## Finding the pressure at which WC (WC type) reaches a set c-axis phonon-limited resistivity at 300 K

I want the pressure that brings the c-axis phonon-limited resistivity at 300 K of WC (WC type) to 10.3 μΩ cm, within 0.1 μΩ cm, and I find it through PBEsol calculations in the unnamed code. Runs are possible at 0, 2.5, 5 and 7.5 GPa, and at no settings outside this list.

The first run, at 0 GPa, gives 11.2 μΩ cm. Because the first run, at the end of the range, gave a value that was too high, I could only move in one direction. I chose 2.5 GPa and obtained 10.9 μΩ cm. Drawing a straight line through the last two points, I expect the target at about 7.5 GPa. The run at 7.5 GPa, the nearest setting, gives 10.3 μΩ cm. The search is complete after three runs, as the result falls within the tolerance.